Locating a chosen ionisation energy among films with (0001) faces

This search looks for an ionisation energy of 6.39 eV, within 0.10 eV, among 8 films with (0001) faces. Each candidate is calculated in turn with PBEsol in the unnamed plane-wave code.

Known values of the mean nearest-neighbour distance, from earlier calculations, are listed for each candidate in the table.

| candidate | crystal structure | film | mean nearest-neighbour distance (Å) |
|---|---|---|---|
| GeO2(0001) | P3_221 | 19.0 Å | 1.75 |
| Sc2O3(0001) | P-3m1 | 16.6 Å | 2.10 |
| Si7S2O12(0001) | – | 13 Å, S at the surface | 1.65 |
| Te(0001) | P3_221 | 11.9 Å | 3.05 |
| TiNiO3(0001) | R-3 | 9.0 Å | 1.87 |
| BaMo3Te3(0001) | P6_3/m | 4.6 Å | 2.72 |
| MgTiO3(0001) | R-3 | 13.9 Å | 1.89 |
| Mg3P2(0001) | P-3m1 | 13.0 Å | 2.56 |

Earlier results for films with (0001) faces show that a larger mean nearest-neighbour distance mostly goes with a lower ionisation energy. This trend guides the choice of candidates.

We compute TiNiO3(0001) first and obtain 6.95 eV. This exceeds the target. The next candidate has a larger mean nearest-neighbour distance. We choose Sc2O3(0001), with 2.10 Å, which yields 6.94 eV. The value lies above the target, so we move to a larger mean nearest-neighbour distance. Mg3P2(0001) has 2.56 Å and gives 3.90 eV. A total of three runs did not yield the wanted crystal. The search rule, together with these results, points to a mean nearest-neighbour distance between 2.10 Å and 2.56 Å. None of the untried candidates has a mean nearest-neighbour distance within these bounds. The result closest to the target was that of Sc2O3(0001), at 6.94 eV.